Finding the biaxial strain in the (001) plane that gives Co2NiPtGe8 (C2/m) a chosen density

At which biaxial strain in the (001) plane does the density of Co2NiPtGe8 (C2/m) reach 8.382 g/cm³, within 0.009 g/cm³? PBEsol calculations in VASP answer this. The set of possible settings consists of -0.8, 0, +0.8 and +1.6 % and nothing in between.

We begin with +0.8 %. The result is 8.443 g/cm³. We know that stretching a crystal usually lowers its density. With the current value too high, this points to +1.6 %, which yields 8.383 g/cm³. With this run the target 8.382 g/cm³ is met within the tolerance. The search is complete after two runs.